**Finding a crystal with a chosen band gap among crystals that contain bismuth**

The search covers 13 crystals that contain bismuth. Its aim is a band gap of 0.317 eV, within 0.070 eV. Each step is one calculation with SCAN+rVV10 in VASP 6.6.1.

The table below lists one value per candidate. That value is the formation energy, taken from earlier calculations.

| candidate | structure | formation energy (eV/atom) |
|---|---|---|
| GaBiTeO6 | P312 | −1.5424 |
| In2BiAs | P-4m2 | −0.1290 |
| Bi2TeSe2 | Cm | −0.2425 |
| TiBiO3 | R-3c | −2.2380 |
| In2Bi2Te3S3 | Pm | −0.3396 |
| GaBiSeO6 | P312 | −1.2995 |
| InBiTeS2 | Pm | −0.3940 |
| In2Bi2Te5S | Pm | −0.2606 |
| In2BiSb | P-4m2 | −0.0950 |
| TaPb2BiO6 | Pmm2 | −1.8186 |
| In4Bi3As | P-43m | −0.0888 |
| In2BiP | P-4m2 | −0.0987 |
| Bi4Te4SO | P2/m | −0.2586 |

The choice of candidate follows a rule for crystals that contain bismuth. In earlier results, a higher formation energy mostly came with a smaller band gap.

1. The first candidate is GaBiTeO6. Its band gap comes out as 2.654 eV.
2. The target is lower. Hence In4Bi3As is tried, whose formation energy is higher at −0.0888 eV/atom. Its value is 0.000 eV.
3. If the last two results are joined by a straight line, the target corresponds to a formation energy of roughly −0.2624 eV/atom. Among those not yet calculated, In2Bi2Te5S (−0.2606 eV/atom) is nearest, and the result is 0.280 eV.

This result meets the target of 0.317 eV. The search ends with this crystal.